The task: find, among 12 crystals that contain boron, a crystal whose minimum direct gap is 4.183 eV within 0.200 eV. We run HSE06 in VASP 6.6.1, one candidate at a time. The crystal structures were relaxed beforehand with PBE, a different method from the one used here.

We already have the mean atomic mass of each candidate, shown below.

```
candidate         mean atomic mass (u)
AlB6Sb7 (R3)                      67.4
Be2TlBO3F2 (R32)                  35.5
SnPbB12 (P4/mmm)                  32.5
ScGaBN3 (P3m1)                    27.9
Al2B3N5 (Cm)                      15.6
ScGa2BN4 (Pm)                     31.4
Y3Sc2BN6 (P3m1)                   37.6
InBN2 (P3m1)                      38.4
YAlBN3 (P3m1)                     28.1
Al2InBN4 (Pm)                     29.5
ScGa3B4O12 (R32)                  24.5
Al3InB2N6 (P3m1)                  25.1
```

Among crystals that contain boron, a higher mean atomic mass has mostly gone with a smaller minimum direct gap in earlier results. That guides which candidate we try.

Starting with ScGaBN3, we get 3.477 eV. That is too low, so the next pick has a lower mean atomic mass: Al3InB2N6, at 25.1 u. It gives 2.151 eV. Al3InB2N6 went the wrong way despite its mean atomic mass. So mean atomic mass alone does not decide it, and the search goes on. Since that is too low, we choose Al2B3N5, with a lower mean atomic mass of 15.6 u, and obtain 4.312 eV. That is close enough to 4.183 eV. This crystal is the answer, and the search took three runs.